The pressure at which CdHgTeS (R3m) reaches a target lattice parameter a

At which pressure does the lattice parameter a of CdHgTeS (R3m) come to 4.269 Å? We accept results within 0.003 Å. The calculations use Stillinger-Weber in LAMMPS. Only the following settings are possible for the runs: 0, 0.5, 1 and 2 GPa.

We begin with a run at 2 GPa. It gives 4.236 Å. The result was too low, so the setting had to change. From physics, pressure usually shortens the lattice parameters. This points to 1 GPa, which gave 4.268 Å. This is within the tolerance, and the search is finished.